Finding a crystal with a given band gap among crystals that contain antimony

The task is to pick, from 8 crystals that contain antimony, one with a band gap of 0.549 eV, allowing 0.020 eV either way. The band gap of each candidate is calculated with sX-LDA in VASP, one at a time. Keep in mind that a different method, r2SCAN, was used to relax the crystal structures before these calculations were done.

The table below gives the known mean atomic mass of each candidate.

```
candidate	structure	mean atomic mass (u)
InB2SbP2	P3m1	53.36
NaLi2LaSb2	P-3m1	69.88
La2SbTe3	P4/nmm	130.40
In4BiSb3	I4mm	129.19
AlB2SbP2	P3m1	38.72
Mg2AgSb	Heusler	69.56
GaSb	zinc blende	95.74
GaB2SbP2	P3m1	45.84
```

To choose among the candidates, we relied on a trend seen in earlier results for crystals that contain antimony: a higher mean atomic mass mostly goes with a smaller band gap.

We start with NaLi2LaSb2. Its band gap is 0.308 eV. Since we are below the target, we look for a lower mean atomic mass. For AlB2SbP2 it is 38.72 u, and the result is 0.693 eV. A straight line through the last two results puts the target at a mean atomic mass of about 50.37 u. Of the candidates left, InB2SbP2 comes nearest, with 53.36 u, and it gives 0.000 eV. Drawing a straight line through the last two results, we expect the target near a mean atomic mass of 41.76 u. The closest remaining candidate is GaB2SbP2 (45.84 u), which yields 0.551 eV. That matches the target of 0.549 eV, and so this crystal is the one sought. The search took four runs in total.